### Choosing strain along [010] under uniaxial stress to set the volume per atom of Mg5CdTe6 (C2)

I search for the strain along [010] under uniaxial stress that brings the volume per atom of Mg5CdTe6 (C2) to 25.593 Å³ ± 0.020 Å³, calculating with LDA in the unnamed code. I can run calculations only at the following settings: -1, 0, +1 and +2 %.

My first run is at +1 %. It gives 25.833 Å³. Result so far: too high. It is known that stretching a crystal usually gives it more volume, which points to -1 %. That run gives 25.586 Å³. That is within the tolerance, so the search ends here. Exactly 25.593 Å³ would lie at roughly -0.94 %, interpolating between runs.